Finding the biaxial strain in the (001) plane that gives Li4TeSeO8 (Amm2) a chosen strain normal to the plane

Here the biaxial strain in the (001) plane serves as the setting to be tuned. The goal is a strain normal to the plane of 1.56 % for Li4TeSeO8 (Amm2), within 0.30 %, as calculated with PBEsol in VASP. Runs could be carried out at -3, -1.5, +1.5 and +3 % and at no other setting.

Starting at +1.5 %, the calculation returns -1.27 %.

The value obtained so far was too low. It is known that a crystal that is stretched in a plane usually gets thinner across it. The next run therefore used -1.5 %, on the side this points to. It gave 1.47 %. With this result, the target of 1.56 % is met within the tolerance. The search is complete.